The goal is to find the biaxial strain in the (001) plane at which the volume per atom for Zr3GeO8 (I-42m) comes to 10.573 Å³, within 0.020 Å³. I ran LDA calculations in CP2K 2026.2 at several settings. Only 0, +0.8, +1.6 and +2.4 % are available as settings for the runs, so intermediate values can't be checked directly.

The first setting tried is +0.8 %, which gives 10.684 Å³.

The current value is too high, and stretching a crystal usually gives it more volume. That makes 0 % the sensible next step. It gave 10.571 Å³. That sits within the tolerance of the target, so no further runs are needed. Total: two runs.